Search for the biaxial strain in the (001) plane at which Si3Ge3N8 (Imm2) reaches a given volume per atom

For Si3Ge3N8 (Imm2), the biaxial strain in the (001) plane is varied until the volume per atom comes to 9.184 Å³ within 0.020 Å³. Runs use VASP 6.6.1 with r2SCAN. The available settings are 0, +1, +2 and +3 %. Runs at other settings are not possible.

A first run at 0 % yields 9.074 Å³. So far the value is too low. Given that stretching a crystal usually gives it more volume, +2 % is run next and produces 9.302 Å³.

Drawing a straight line through the last two runs puts the target at about +1.0 %. The run at +1 %, nearest to it, gives 9.190 Å³. With this result inside the tolerance, the search for 9.184 Å³ is complete.